In this part I wanted to find out which of 12 crystals that contain antimony has a longitudinal speed of sound of 3.91 km/s, within 0.10 km/s. I calculated the longitudinal speed of sound for one candidate at a time with PBE in VASP 6.6.1. From earlier calculations, I already knew the volume per atom of each candidate. These values are listed here:

```
candidate            structure  volume per atom (Å³)
Al2Ga3Sb2As3             I-4m2                 26.18
GaIn2Sb3                 I-4m2                 34.31
CsSbH2O4                  P2_1                 18.57
B6Sb3AsP2                 P31m                 15.35
GaPb2SbO6               P4/mmm                 13.03
Ba2BiSbO6                Fm-3m                 16.31
AlB2SbP2                  P3m1                 17.02
Zr4Co4Sb3As              P-43m                 18.34
GaSb                  wurtzite                 30.00
Nb3Sb                    Pm-3n                 18.52
NaSbO3        cubic perovskite                 12.43
Al2GaInSb4                Pmm2                 31.60
```

For crystals that contain antimony, earlier results suggest that the longitudinal speed of sound is mostly lower when the volume per atom is larger. I used this rule to pick candidates. I started with Ba2BiSbO6, which gave 5.26 km/s. The value was too high. I therefore picked Al2Ga3Sb2As3, with a larger volume per atom of 26.18 Å³, and got 4.67 km/s. Because the result was too high, I looked for a larger volume per atom and chose GaSb at 30.00 Å³. I got 3.94 km/s. So this is the crystal I was searching for, and I stopped at this point.